Using PBE in the unnamed code, we look for the share of In replaced by Al at which the Debye temperature of In6As5P (Cm) equals 333.4 K to within 6.0 K. Keep in mind that calculations are available only at 33.3, 66.7, 83.3 and 100 %, so the answer has to be one of these settings.

A first run at 100 % gives 403.0 K.

Result of the first run, at an extreme setting: too high. Settings on one side are therefore excluded, and 66.7 % is run next. It gives 332.6 K. The target is met within the tolerance, and the search is complete.